Screening crystals of space group P-6m2 by their density

In this example we search among 15 crystals of space group P-6m2. The goal is a density of 2.79 g/cm³, within 0.40 g/cm³. We run PBEsol calculations in VASP 6.6.1, one candidate after another.

Here are the candidates with their mean atomic mass. These values are known in advance.

```
candidate  mean atomic mass (u)
Ag3IBr2                   101.7
Ru2GeO                     72.7
HfW2MoN4                   87.3
BaNa4CS                    39.1
HfTa2NbN4                  86.2
Fe6PbBi                    93.9
Ba2Ag2TeC                 105.0
Mg3CdS4                    39.2
Al6CuPt                    52.6
TiWN2                      64.9
NaYNi4Si2                  50.4
PtRu9                     110.5
Pd4SiGe                    87.7
BaHgBi                    182.3
Ga2CO                      41.9
```

Earlier work on crystals of space group P-6m2 gives us a hint. If the mean atomic mass is higher, the density is mostly higher as well. We follow this hint when choosing.

1. Let us begin with HfW2MoN4. Its density is 14.04 g/cm³.
2. The result is above what we want. We turn to BaNa4CS, which has a lower mean atomic mass of 39.1 u. Its calculation gives 2.60 g/cm³.

This crystal fits. The search is over.